# Selection of a crystal of prescribed band gap from crystals that contain gallium

We search 11 crystals that contain gallium for one with a band gap of 5.4 eV within 0.2 eV, calculating band gap with mBJ in VASP for one candidate at a time. The calculations used structures relaxed at the PBE level.

The mean atomic mass of each candidate is known beforehand and listed below.

| candidate | mean atomic mass (u) |
|---|---|
| GaInN2 (P-4m2) | 53 |
| AlGa2P2N (P3m1) | 40 |
| Ga2CdTe4 (I-4) | 109 |
| GaFe3O6 (R3) | 33 |
| LiGaO2 (Pna2_1) | 27 |
| GaBAs2 (Pmn2_1) | 58 |
| CsGaS2 (C2/c) | 67 |
| LiGaS2 (R3m) | 35 |
| ScGaN2 (C2/m) | 36 |
| GaInSbAs (R3m) | 95 |
| AlGaBi2 (P-4m2) | 129 |

The selection is guided by earlier results for crystals that contain gallium: in these, the band gap mostly falls as the mean atomic mass rises.

For AlGaBi2, the first candidate, the calculated band gap is 0.0 eV.

The value falls short of the target. LiGaO2, whose mean atomic mass is lower at 27 u, is calculated next. It gives 5.3 eV.

This crystal is therefore identified as the one sought, and no further candidates are examined.